The target is a band gap of 0.339 eV, within 0.020 eV, among 9 crystals that contain zirconium. Each candidate is calculated in turn with LDA, using VASP. Relaxed structures served as input, obtained beforehand with PBE+D3(BJ). Below, the candidates appear with their mean atomic mass, which is known in advance.

| candidate | mean atomic mass (u) |
|---|---|
| ZrTaS4 (P2/m) | 67 |
| ZrSnSe4 (P2/m) | 88 |
| ZrTiTe2N (R3m) | 82 |
| ZrHfS4 (C2/m) | 66 |
| ZrHf2Se3S3 (Cm) | 87 |
| ZrSnSe2S2 (P3m1) | 72 |
| ZrHfS4 (P2/m) | 66 |
| ZrHfF8 (P2) | 42 |
| ZrTaSe4 (P-3m1) | 98 |

Earlier results for crystals that contain zirconium show that those with a higher mean atomic mass mostly have a smaller band gap. This guides the choice among the candidates.

The first candidate is ZrHfF8, with a band gap of 5.643 eV.

Since the result exceeds the target, ZrHf2Se3S3 follows, its mean atomic mass being higher at 87 u. The result is 0.352 eV.

This crystal matches the target of 0.339 eV and is the one that was looked for. The search ends after two runs.